### Finding a crystal with a given minimum direct gap among crystals that contain gallium

We search 10 crystals that contain gallium for one with a minimum direct gap of 3.21 eV, within 0.08 eV, computing candidates one by one with r2SCAN in GPAW 26.7.0. Structural relaxation was done separately, with PBEsol. The candidates and their known mean atomic masses are as follows.

| candidate | structure | mean atomic mass (u) |
|---|---|---|
| MgGaInO4 | Imma | 38.98 |
| Y2GaInO6 | P-6m2 | 45.83 |
| MgSc2Ga2CdO8 | Pm | 35.29 |
| Ga2InP3 | Cm | 57.86 |
| Al2GaInO6 | R3 | 33.45 |
| GaIn4P5 | Imm2 | 68.39 |
| GaAsP2Se6 | P2_1 | 68.04 |
| YAl2GaN4 | P-42m | 33.58 |
| ScGaN2 | P3m1 | 35.67 |
| AlGa7N8 | P3m1 | 39.19 |

Earlier results for crystals that contain gallium show that those with a higher mean atomic mass mostly have a smaller minimum direct gap. This guides the choice of candidates.

1. Starting from GaIn4P5, the calculated minimum direct gap is 1.23 eV.
2. Too low. Moving to a lower mean atomic mass, we try Y2GaInO6 (45.83 u) and get 3.19 eV.

The search is therefore over: this crystal meets 3.21 eV.